## Finding the pressure that gives Ba3ZrTi2O9 (Pmm2) the wanted lattice parameter a

The question here is at which pressure the lattice parameter a of Ba3ZrTi2O9 (Pmm2) reaches 4.0558 Å, within 0.0020 Å. Calculations with r2SCAN in VASP are used to answer it. Runs are possible at 0, 1.5, 3 and 6 GPa and at no other setting.

A first run at 0 GPa gives 4.0774 Å. The value so far is too high. Since pressure usually shortens the lattice parameters, the next run moves to 1.5 GPa, which gives 4.0665 Å.

A linear estimate from the last two runs puts the target at about 3.0 GPa. We run the nearest available setting, 3 GPa, and get 4.0561 Å. That result is close enough to 4.0558 Å, and the search stops.